At which pressure does the volume per atom of Co8SiGe3 (P-6m2) reach 10.78 Å³, within 0.02 Å³? Calculations with PBEsol in Quantum ESPRESSO 7.5 answer this. Only the values 0, 2.5, 5 and 7.5 GPa can be sampled in the calculations.

At 0 GPa, the first run gives 10.89 Å³.

The value is too high at this point. We moved to 2.5 GPa, since pressure lowers the volume per atom. The new value is 10.78 Å³.

With 10.78 Å³ at 2.5 GPa, the target of 10.78 Å³ is met. In total, two runs were made.